At which shear strain between [0001] and [11-20] does the Fermi velocity of MoC (WC type) come to 5.556 ×10⁵ m/s, within 0.005 ×10⁵ m/s? Calculations with PBEsol in FLEUR MaX-R8.1 answer the question. The crystal structures come from an earlier relaxation with r2SCAN. For this question, the data set offers runs at 0, +1.8, +3.6 and +5.4 % and nowhere else.

The search begins at 0 %, which gives 5.596 ×10⁵ m/s. A value that is too high at the outermost setting leaves only one direction open. The search therefore tries +1.8 % next and obtains 5.587 ×10⁵ m/s.

That step points the right way but falls short, so we go further, to +3.6 %, which yields 5.555 ×10⁵ m/s. This lies within the tolerance, so the search stops.